**Which of the crystals that contain barium has the wanted band gap**

Target: band gap equal to 2.7 eV within 0.1 eV, among 10 crystals that contain barium. Method G0W0@PBE, code ABINIT, one candidate per run. Structures were not relaxed at this level but taken from a PBE relaxation. Candidates with their known mean atomic mass:

```
candidate         structure  mean atomic mass (u)
BaTe              rock salt                   132
BaTiO3                  R3m                    47
BaC2                 I4/mmm                    54
BaMg2Bi2              P-3m1                   121
BaS2                   C2/c                    67
BaS               rock salt                    85
BaSrF4               P4/mmm                    50
BaO               rock salt                    77
BaTiO3     cubic perovskite                    47
BaSnO2                 P4mm                    72
```

Among crystals that contain barium, a higher mean atomic mass has mostly gone with a smaller band gap in earlier results, so the search uses that.

BaSrF4 first: 9.4 eV. Above target, so the next candidate has a higher mean atomic mass: BaTe at 132 u. It gives 2.7 eV. This crystal meets the target within the tolerance. Total: two runs.